## Crystals of space group P4mm: screening by band gap

Which of 8 crystals of space group P4mm has a band gap of 1.025 eV, within 0.040 eV? To answer this, the band gap is computed for each candidate in turn, with LDA+U in SIESTA. For each candidate, the volume per atom has been determined in earlier calculations:

| candidate | volume per atom (Å³) |
|---|---|
| HfTi2Pb3O9 | 12.608 |
| Ti2SnPb3O9 | 12.606 |
| CaZrPb2O6 | 14.520 |
| ZrTi2Pb3O9 | 12.739 |
| HfTiPb2O6 | 12.898 |
| CaHfPb2O6 | 14.302 |
| ZrTiSn2O6 | 13.076 |
| CaTiPb2O6 | 13.420 |

In selecting candidates, use was made of the observation that crystals of space group P4mm with a larger volume per atom mostly have a smaller band gap, according to earlier results.

1. The first calculation, for HfTi2Pb3O9, yields a band gap of 1.931 eV.
2. The value exceeds the target. The next candidate therefore has a larger volume per atom: CaHfPb2O6, at 14.302 Å³, which gives 1.048 eV.

This crystal is therefore the one sought.